From a pool of 12 crystals of space group P3m1 that contain carbon, one candidate at a time is calculated with LDA in CP2K, with the goal of finding a density of 3.603 g/cm³ to within 0.100 g/cm³. The table below lists the previously known mean atomic mass of each candidate.

| candidate | mean atomic mass (u) |
|---|---|
| Si3SnC4 | 31.38 |
| SiSnC2 | 42.70 |
| Si4Ge2PbC3 | 50.08 |
| Ge2C | 52.42 |
| Si5GeC4 | 26.11 |
| Si6GeC5 | 25.10 |
| Si3GeC4 | 25.62 |
| Si3PbC4 | 42.44 |
| Si3Sn2C | 55.61 |
| TiC | 29.94 |
| Si3Ge2PbC2 | 57.59 |
| Si6GePb2C7 | 46.23 |

The choice of candidates is guided by the observation, from earlier results for crystals of space group P3m1 that contain carbon, that a higher mean atomic mass tends to coincide with a higher density. We begin with Si3Sn2C, for which the density is 4.624 g/cm³. With the value too high, a lower mean atomic mass is sought, and SiSnC2 (42.70 u) is selected. It returns 5.623 g/cm³. The calculation for SiSnC2 runs against the rule of thumb, moving away from the target, so the mean atomic mass cannot be the only guide. We continue with the remaining candidates. Since the result lies above the target, the next candidate should have a lower mean atomic mass. The choice is Si6GeC5 (25.10 u), giving 3.528 g/cm³. This crystal thus satisfies the target, and the search ends after three runs in total.